Calculations with PBEsol in VASP determine the biaxial strain in the (0001) plane at which GaAlP2 (P3m1) has a volume per atom of 20.579 Å³, to within 0.060 Å³. The available settings are limited to -2, -1, 0, +1 and +2 %.

Starting at 0 %, the calculation gives 20.286 Å³. The value is too low. Since stretching a crystal usually gives it more volume, the next setting is +1 %, which gives 20.597 Å³. The target is 20.579 Å³, and this result is within tolerance. The search ends after two runs. The interpolated setting for exactly 20.579 Å³ is about +0.94 %.